Among 11 films that contain magnesium, we seek an electron affinity of 3.127 eV, within 0.100 eV. Each trial is one RPBE calculation in SIESTA. The structures had been relaxed beforehand with a different method, PBEsol.

Start from band gap, known for each candidate from earlier calculations.

```
candidate         crystal structure    film  band gap (eV)
MgZn3O4(010)                     Cm   4.9 Å           2.21
MgS(10-10)                   P6_3mc  10.4 Å           2.66
MgScGaO4(11-20)                 R3m   8.2 Å           3.22
Mg5TeS4(11-20)                 R-3m   5.7 Å           0.19
MgCd3Se3S(11-20)                R3m   6.4 Å           2.13
MgGeN2(11-20)                  P3m1   4.8 Å           0.91
LaMg2TaO6(11-20)                R-3   8.4 Å           3.47
Mg4ZnO5(001)                   Immm   7.5 Å           1.69
Mg5ZnO6(100)                   C2/m  12.7 Å           3.57
MgZn3S4(11-20)                 P3m1   9.6 Å           3.26
Sr2MgB2O6(100)                 C2/m   3.9 Å           3.07
```

Earlier results for films that contain magnesium show that a larger band gap mostly goes with a smaller electron affinity. This guides the choice.

Calculating MgCd3Se3S(11-20) first yields an electron affinity of 3.546 eV. The result is above the target, so we move to a larger band gap and take MgS(10-10), at 2.66 eV. Result: 3.172 eV. The search ends here: this crystal is the one sought, after two runs.